A worked example: the in-plane stress of MgZn2Te3 (P3m1) as a function of the biaxial strain in the (11-20) plane

Here we want to know what biaxial strain in the (11-20) plane brings the in-plane stress of MgZn2Te3 (P3m1) to −0.51 GPa, within a tolerance of 0.10 GPa. Each step is a calculation with PET-OMat-S using UPET 0.3.1. In this tutorial, the only settings we can run are -1.6, -0.8, +0.8 and +1.6 %.

The first calculation, at +1.6 %, gives 1.13 GPa. So far the value is too high. Since more stretching needs more tensile stress, the next setting should lie on the side this points to, so we try −0.8 %. It gives −0.55 GPa. Since this lies within the tolerance, no further runs are needed. An interpolation between the runs suggests that exactly −0.51 GPa lies at about −0.743 %.